The aim is to find the biaxial strain in the (001) plane at which Ca2ZnN2 (I4/mmm) attains an isotopically pure lattice thermal conductivity at 300 K of 13.30 W/(m K), to within 0.20 W/(m K). Calculations with PBEsol in VASP 6.6.1 provide the answer. Only the settings -0.8, 0, +0.8 and +1.6 % enter the calculations, so the answer must come from among them.

The first run, at 0 %, gives 11.96 W/(m K). The value lies below the target. One run alone does not reveal the direction, so we try +0.8 % next and obtain 10.61 W/(m K). The linear estimate from the last two runs points to about -0.79 %. We run the nearest available setting, -0.8 %, and obtain 13.43 W/(m K). At -0.8 % the calculation yields 13.43 W/(m K), close enough to 13.30 W/(m K), so three runs suffice.